The objective is to find, among 14 crystals of four elements, a crystal whose mean nearest-neighbour distance is 3.4245 Å within 0.0400 Å. Each candidate is calculated separately with PBE in VASP 6.6.1.

Each candidate is listed below together with its known mean atomic mass.

| candidate | mean atomic mass (u) |
|---|---|
| Ca2ZrSnO6 (Fm-3m) | 38.61 |
| Ba8Sb2AsP (Amm2) | 120.67 |
| La2FeMoGe2 (P-4m2) | 95.81 |
| AlIn4Sb3P2 (R3m) | 91.35 |
| ZrNb2Mo3N6 (P3m1) | 54.08 |
| ScAl2InN4 (P-42m) | 33.72 |
| LiAgSiO3 (Pmm2) | 31.82 |
| Al3GaP2N2 (Cmc2_1) | 30.08 |
| Y2ScAlO6 (R3) | 34.57 |
| Fe2CoNi3Pd2 (Pmm2) | 69.94 |
| Sr2Li2AsP (Pmm2) | 49.17 |
| Zr2Ge2TeO (P4mm) | 78.55 |
| Cs2TlAuBr6 (Fm-3m) | 114.66 |
| Y4ZrHf3O14 (R-3m) | 54.83 |

Previous results for crystals of four elements suggest that a higher mean atomic mass is mostly accompanied by a larger mean nearest-neighbour distance. The next candidate is chosen on this basis.

1. For AlIn4Sb3P2, the first candidate, the calculated mean nearest-neighbour distance is 2.6528 Å.
2. Since the result falls short of the target, the next candidate should have a higher mean atomic mass. This is Ba8Sb2AsP (120.67 u), which gives 3.4260 Å.

The search is therefore complete, with this crystal as the result after two runs.